Screen of crystals of space group P2/m that contain sulfur by density

This section looks for a crystal among 15 crystals of space group P2/m that contain sulfur whose density is 3.5 g/cm³, within 0.2 g/cm³. Candidates are calculated one after another with PBE in VASP. Below, each candidate is shown with its mean atomic mass, which is available in advance.

```
candidate   mean atomic mass (u)
ZrHfNb2S8                  59.33
Na2LiSb3S6                 50.88
In2TeS                     97.32
NaCrWS4                    55.30
Cd4Te2SeS                 101.98
Gd4SeSO4                   80.40
Ge6Se5S                    71.89
NaFe2S4                    37.56
Pb4Te2SeS                 149.38
Na2LiAs3S6                 39.17
Na2LiBi3S6                 72.68
ZrCrAgS4                   54.19
Li2ScTaS4                  46.00
Zn4Te2SeS                  78.47
Ta2NbWS8                   74.59
```

Within crystals of space group P2/m that contain sulfur, earlier results point to a higher density for those with a higher mean atomic mass, in most cases. This serves as a guide in the search.

Starting with Gd4SeSO4, the calculation gives 7.5 g/cm³. That is too high, so a crystal with a lower mean atomic mass comes next: NaFe2S4, with 37.56 u. It gives 3.4 g/cm³. This is the crystal that was looked for, so the search ends here.